Here I try to find, out of 15 crystals that contain hafnium, one whose band gap is 1.40 eV within 0.10 eV. Each candidate is calculated separately with PW91 in GPAW. Before these calculations, the structures were relaxed with PBE.

Below, the candidates are listed with their known mean atomic mass.

```
candidate    structure  mean atomic mass (u)
Hf2SiSnO8         Cmm2                 52.65
HfSi2SnO8          P-1                 40.11
ZrHfSi2         Pmc2_1                 81.47
HfNbO4           P-4m2                 55.90
HfSnPb2O6         Pmm2                 80.76
ZrHf3N4          Pm-3m                 85.34
Sr2ZrHfO6         C2/m                 54.09
HfTiPb2O6         Pmm2                 73.68
HfMoN2           P-3m1                 75.61
LiLaHf3PbO9       P3m1                 68.83
HfWN              Cmmm                125.45
HfPbSO2         P4/mmm                 89.95
MgHf2O5           Cmcm                 57.66
HfSnPb2O6        Fm-3m                 80.76
HfMnIn2Si2       P-3m1                 86.54
```

My choice was guided by earlier results for crystals that contain hafnium. In these, a higher mean atomic mass mostly comes with a smaller band gap.

My first calculation is for HfWN and gives 0.00 eV. Since the value is below the target, I choose HfPbSO2, whose mean atomic mass is lower at 89.95 u. Its result is 1.45 eV. This crystal meets the target of 1.40 eV, which ends the search.